## Which strain along [110] under uniaxial stress gives Pb2TeSe (P4/mmm) the right density

We want to find the strain along [110] under uniaxial stress at which Pb2TeSe (P4/mmm) has a density of 7.89 g/cm³, give or take 0.01 g/cm³. To get there, we run PBE in VASP 6.6.1. The runs are limited to -0.75, 0, +0.75 and +1.5 %, with nothing in between.

The first run, at 0 %, gives 7.83 g/cm³.

The value so far is too low, and we know that stretching a crystal usually lowers its density. That points us to −0.75 %, which gives 7.89 g/cm³.

That lands inside the tolerance around the target of 7.89 g/cm³, so we stop.